Target for this search: a band gap of 0.96 eV, within 0.07 eV, among 9 crystals of space group R-3m. The candidates are calculated one by one with LDA in GPAW 26.7.0. The structures used here are those obtained from a relaxation with r2SCAN+D3(BJ).

The mean atomic mass is already known for every candidate and is listed below.

```
candidate,mean atomic mass (u)
BS,21
TaS2,82
GeSe2,77
ZnTe,96
NbS2,52
AlTe,77
PtTe,161
SnS2,61
BSe,45
```

In earlier work on crystals of space group R-3m, crystals with a higher mean atomic mass have mostly shown a smaller band gap. The next candidate is chosen with this in mind. First, SnS2 was calculated, giving 1.17 eV. The result exceeds the target. The next candidate is therefore AlTe, whose mean atomic mass is higher at 77 u. Its result was 0.92 eV. AlTe meets the target of 0.96 eV, with 0.92 eV. The search took two runs.